Our target is a density of 8.468 g/cm³, with a tolerance of 0.500 g/cm³. The candidates are 14 crystals that contain tungsten. We compute their densities one by one with PBEsol in VASP.

The following table lists the mean atomic mass of each candidate, which is known beforehand.

| candidate | structure | mean atomic mass (u) |
|---|---|---|
| Ta2VWP4 | P3m1 | 90.1 |
| TaAl10W | P312 | 52.9 |
| TaWC2 | R-3m | 97.2 |
| NbWO5 | I4mm | 51.0 |
| Co4WMo | F-43m | 85.9 |
| Ta2WN3 | Amm2 | 98.0 |
| WSiS5 | I4mm | 53.2 |
| Ti3Zn2W | P4/mmm | 76.4 |
| Li12WMoN8 | P-4m2 | 21.6 |
| VW | Cmmm | 117.4 |
| WMoO4 | Pnc2 | 57.3 |
| HfW3C2N2 | Pmm2 | 97.8 |
| TiWSn4 | Fdd2 | 117.8 |
| WSiGe | P4/nmm | 94.9 |

Earlier results for crystals that contain tungsten show a trend. Those with a higher mean atomic mass mostly have a higher density. We use this to guide the choice.

We start with VW. The calculation gives 13.559 g/cm³.

The result exceeds the target. The next candidate should have a lower mean atomic mass. We take Co4WMo, whose mean atomic mass is 85.9 u, and obtain 12.310 g/cm³.

Too high. Next comes WMoO4, with a lower mean atomic mass of 57.3 u. It yields 8.811 g/cm³.

This is within the tolerance. So this crystal is the one we were looking for.